# Picking out a crystal of wanted maximum atomic spin moment from films that contain cobalt

Which of 10 films that contain cobalt has a maximum atomic spin moment of 2.7 μB, within 0.1 μB? We calculate the maximum atomic spin moment one candidate at a time with PW91 in SIESTA. All crystal structures used here come from an earlier relaxation with PBEsol.

From earlier calculations, the density of states near the Fermi level of every candidate is already known:

```
candidate       crystal structure                     film  DOS within 0.2 eV of the Fermi level (states/eV per atom)
MnCoNi2B2(110)               Fmm2                    7.2 Å                                                      0.721
CoNiPt2(110)                 Pmmm                    4.3 Å                                                      1.504
FeCoPd(0001)                    –  12 Å, Pd at the surface                                                      0.798
KMnCoAs2(100)               I-4m2                    5.7 Å                                                      0.486
FeCo2(0001)                     –  12 Å, Co at the surface                                                      1.192
Mn2CoNi(110)               P4/mmm                    8.1 Å                                                      1.097
InFeCo2(110)              Heusler                    4.2 Å                                                      1.222
CoIr2(0001)             CdI2 type                    6.4 Å                                                      1.570
BaCo2As2(101)              I4/mmm                   11.1 Å                                                      0.810
TiMnCo2(110)                    –   8 Å, Mn at the surface                                                      0.780
```

The choice is guided by earlier results for films that contain cobalt: where the density of states near the Fermi level is higher, the maximum atomic spin moment is mostly smaller.

The first candidate is BaCo2As2(101), with a maximum atomic spin moment of 0.6 μB.

Since the result falls short, the next pick has a lower density of states near the Fermi level: KMnCoAs2(100) at 0.486 states/eV per atom, yielding 3.4 μB.

Above target, so we choose a higher density of states near the Fermi level. MnCoNi2B2(110) (0.721 states/eV per atom) gives 3.5 μB.

This run on MnCoNi2B2(110) went the wrong way, showing that density of states near the Fermi level is not the only factor. We continue the search. With the result too high, we turn to FeCoPd(0001), which has a higher density of states near the Fermi level (0.798 states/eV per atom). Result: 2.7 μB.

With this result, the crystal that was looked for is found after four runs.